The aim is a mean nearest-neighbour distance of 2.268 Å (tolerance 0.020 Å) for ZnO (P4_2/mnm), to be reached by varying the share of O replaced by Se. Calculations use PBE in VASP 6.6.1. Runs can be carried out only at 0, 25, 50, 75 and 100 %, with no intermediate settings.

The first run, at 0 %, gives 1.971 Å. The first run used a setting at one end of the available range and gave a value below the target, so only settings on one side remain. The next run, at 50 %, gives 2.132 Å. A straight line through the last two runs reaches the target at about 92 %. The nearest available setting, 100 %, gives 2.462 Å. A linear estimate from the last two points places the target near 71 %. We run the closest setting, 75 %, and obtain 2.261 Å. No further adjustment is required, as this result meets the tolerance.